### A target maximum gap near the Fermi level among rubidium-doped crystals

Here the search runs over 11 rubidium-doped crystals. The aim is a maximum gap near the Fermi level of 2.37 eV, within 0.20 eV, and each candidate is calculated separately with PBE in VASP.

For each candidate, the change in volume per atom is already known from previous calculations, and the table below gathers them.

```
candidate  crystal structure                                                                defect  change in volume (%)
K2LiAgS2               P-4m2                                            Rb-doped, cell of 24 atoms                 1.225
CsMgCl3             P6_3/mmc                                            Rb-doped, cell of 30 atoms                -1.091
K2PH4N                    Pm                                            Rb-doped, cell of 32 atoms                 1.956
KNaTiF6                F-43m                                            Rb-doped, cell of 36 atoms                 0.985
K6BrCl5                 P2/m                                            Rb-doped, cell of 24 atoms                 1.262
CsLiSO4                 P6_3                                            Rb-doped, cell of 28 atoms                -1.681
Ba2ZrTiO6              Fm-3m                                            Rb-doped, cell of 40 atoms                 0.087
Cs2SnCl6               Fm-3m                                            Rb-doped, cell of 36 atoms                -1.044
BaTiO3                   R3m  Rb-doped, −1.6% biaxial strain in the (0001) plane, cell of 35 atoms                -0.082
CsHF2                 I4/mcm                                            Rb-doped, cell of 32 atoms                -1.875
K5Sr2Sb3              I4/mmm                                            Rb-doped, cell of 30 atoms                 0.360
```

Within rubidium-doped crystals, earlier results show a larger change in volume per atom mostly paired with a smaller maximum gap near the Fermi level, and this is what guides the choice here.

The search starts with Rb-doped K5Sr2Sb3. Its maximum gap near the Fermi level is 0.45 eV. The result lies below the target. We therefore turn to a crystal with a smaller change in volume per atom, namely Rb-doped Cs2SnCl6 (-1.044 %), and obtain 2.65 eV. To bring the value down, we move to a larger change in volume per atom and take Rb-doped BaTiO3, at -0.082 %. The calculation gives 2.46 eV. This crystal satisfies the search, which ends here after three runs.